### A search among crystals that contain selenium for a chosen band gap

Using MS2 in VASP 6.6.1, I calculated the band gap for one candidate at a time, to find which of 9 crystals that contain selenium reaches 0.775 eV within 0.050 eV. Before these calculations, the structures were relaxed with PBEsol. The table below lists the mean atomic mass of each candidate, which was known beforehand:

| candidate | mean atomic mass (u) |
|---|---|
| Hg6TeSeS4 (P3m1) | 128.2 |
| SrSe2C2N2 (C2/c) | 42.5 |
| GaInSe3 (R32) | 84.3 |
| Hg4SnSe5 (I4/mmm) | 131.6 |
| CdSe (zinc blende) | 95.7 |
| Cd2SeS (P-4m2) | 84.0 |
| Na2Ag2TeSe (P4/nmm) | 78.0 |
| LiIn2CuSe4 (I-4) | 77.0 |
| MnBiSeS (P3m1) | 93.7 |

To choose the next candidate, I relied on earlier results for crystals that contain selenium: those with a higher mean atomic mass mostly show a smaller band gap. Starting with Na2Ag2TeSe, I obtained a band gap of 0.409 eV. The result being too low, the next candidate was LiIn2CuSe4, which has a lower mean atomic mass (77.0 u). It gave 0.754 eV. That result identifies the crystal I was looking for, and no further candidates were examined.